To find the thickness of a film with (11-20) faces at which CdTe (wurtzite) has a minimum direct gap of 2.0 eV (within 0.1 eV), calculations were run with HSE06@PBE using GPAW 26.7.0. The crystal structures had been relaxed with PBE before these calculations were made. Calculations exist at 4.7, 7, 9.3 and 11.6 Å. Settings in between were not run.

A first run is made at 7 Å. It gives 2.4 eV. That is too high, but one result alone does not tell which way to move. So the next run is at 9.3 Å, which gives 2.2 eV. Since the last step did not go far enough, 11.6 Å is tried next, and it gives 2.0 eV. Since this falls within the tolerance, the search is complete.

All runs from this section appear in the table that follows, listed in the order they were made.

| thickness (Å) | minimum direct gap (eV) |
|---|---|
| 7 | 2.4 |
| 9.3 | 2.2 |
| 11.6 | 2.0 |